This example searches among 12 films that contain bromine. The goal is an electron affinity of 3.599 eV, within 0.100 eV. Each run calculates one candidate with PBEsol in VASP 6.6.1. From earlier calculations, each candidate has a known band gap. The table gives them.

```
candidate          crystal structure                    film  band gap (eV)
CsK3Na2Br6(11-20)                  –  7 Å, Na at the surface            3.8
RbTiPBr2(11-20)                P-6m2                   4.2 Å            0.6
CdBiBrO2(010)                 P2_1/m                   4.2 Å            3.0
Ba2BrCl3(001)                      –  9 Å, Br at the surface            5.1
InBr(010)                       Cmcm                  12.1 Å            1.1
Rb3I2Br(110)                  P4/mmm                  12.1 Å            3.3
Cs2PtBr6(110)                      –  8 Å, Br at the surface            1.6
Na2BrCl(110)                  P4/mmm                   8.7 Å            4.6
KBrO4(001)                    I4_1/a                  13.0 Å            3.2
CsBr(110)                  CsCl type                  12.0 Å            4.0
Cs5Br4Cl(100)                   I4/m                  11.3 Å            4.1
GaAgAsBr(010)                     Cc                   8.3 Å            1.1
```

Earlier results for films that contain bromine show that those with a larger band gap mostly have a smaller electron affinity. We use this to choose the next candidate. The first candidate is Ba2BrCl3(001). Its electron affinity comes out as 1.776 eV. Too low. We move to a smaller band gap and choose CdBiBrO2(010) (3.0 eV). This gives 3.656 eV. This matches the target of 3.599 eV, so this crystal is the answer.